I search 12 crystals that contain nitrogen for a mean nearest-neighbour distance of 1.8604 Å ± 0.0200 Å, calculating one candidate after another with revTPSS in VASP.

Known values of the mean atomic mass for the candidates:

```
candidate       structure  mean atomic mass (u)
GaN           zinc blende                 41.87
BaSrIN                R3m                 91.46
GaAlN2              P-4m2                 31.18
Al2GaBN4            I-42m                 23.82
TaWN2              P4/mmm                 98.20
Al3InN4             P-43m                 31.47
GaIn2N3              P3m1                 56.90
GaIn3N4             P-43m                 58.78
ZrCdN2               R-3m                 57.91
Mg4Si2GeSnN8           P1                 28.55
ScAlN2               P3m1                 24.99
ZrWN2               P-6m2                 75.77
```

Guide for the choice: in earlier results for crystals that contain nitrogen, crystals with a higher mean atomic mass have mostly had a larger mean nearest-neighbour distance. My first run is for Al2GaBN4. The mean nearest-neighbour distance is 1.7266 Å. The result is below the target. Next is Al3InN4, whose mean atomic mass is higher at 31.47 u. It gives 1.9433 Å. A straight line through the last two results puts the target at a mean atomic mass of about 28.54 u. Of those left, Mg4Si2GeSnN8 comes nearest (28.55 u), and it gives 1.8607 Å. That puts it within the tolerance of the target, so this is the crystal sought, found after three runs.